Calculations with PBEsol in Quantum ESPRESSO 7.5 are performed on one candidate at a time to find which of 12 films with (001) faces that contain oxygen has a work function of 5.945 eV, within 0.100 eV.

The following table lists the candidates together with their mean nearest-neighbour distance, taken from earlier calculations.

\begin{tabular}{lrrr}
\hline
candidate & crystal structure & film & mean nearest-neighbour distance (Å) \\
\hline
NiO(001) & rock salt & 6.1 Å & 2.0034 \\
Ba2PdO3(001) & Immm & 19.8 Å & 2.2448 \\
MgFe2O3(001) & I4/mmm & 6.4 Å & 2.1002 \\
CrO2(001) & P4\_2/mnm & 7.2 Å & 1.7752 \\
NbO2(001) & C2/m & 18.9 Å & 1.9240 \\
VO2(001) & rutile & 7.0 Å & 1.8200 \\
Sr2CuO3(001) & Immm & 12.5 Å & 2.1215 \\
Li2TiInO4(001) & – & 8 Å, In at the surface & 1.9767 \\
LiTiO2(001) & – & 8 Å, Ti at the surface & 1.9991 \\
MgCo2O3(001) & – & 12 Å, Mg at the surface & 2.0486 \\
GeO2(001) & I4\_1/amd & 6.8 Å & 1.8933 \\
Sr2CuO4(001) & I4/mmm & 18.3 Å & 2.0774 \\
\hline
\end{tabular}

The choice of candidates was guided by earlier results for films with (001) faces that contain oxygen, according to which those with a larger mean nearest-neighbour distance mostly show a smaller work function. For MgCo2O3(001), the first crystal calculated, the work function comes out as 2.925 eV. The result lies below the target. Accordingly, CrO2(001), whose mean nearest-neighbour distance of 1.7752 Å is smaller, is calculated next and gives 5.946 eV. This crystal meets the target within the tolerance and is thus the one being looked for.